Target: density of CaTe (rock salt) equal to 4.48 g/cm³ (tolerance 0.01 g/cm³). Varied: pressure. Method: rev-vdW-DF2, VASP 6.6.1. The data set contains runs at 0, 0.5, 1 and 1.5 GPa and at no other settings.

Run 1: 1.5 GPa, result 4.53 g/cm³. Value so far: too high. Physically, pressure raises the density. The search therefore moves to 1 GPa, with the result 4.48 g/cm³. The result matches 4.48 g/cm³ within the tolerance. The search ends after two runs.